The question is at which pressure the bulk modulus of K2Se (antifluorite) reaches 23.7 GPa, within 0.8 GPa. Calculations with PBEsol in Quantum ESPRESSO answer it. Calculations are available only at 0, 1, 2 and 3 GPa, so the answer must be chosen from these settings.

The search begins at 0 GPa with a value of 17.7 GPa. The value from the first run, made at a limiting setting, falls below the target. The search therefore continues on the only side left, where 1 GPa gives 21.9 GPa. As the previous step helped but did not suffice, the setting is moved on to 2 GPa. The result is 26.1 GPa. With 23.7 GPa lying between the results for the adjacent settings 1 GPa and 2 GPa, and neither result within the tolerance, no setting qualifies. The result for 1 GPa, 21.9 GPa, is the closest. Linear interpolation suggests about 1.4 GPa as the setting that would reach the target.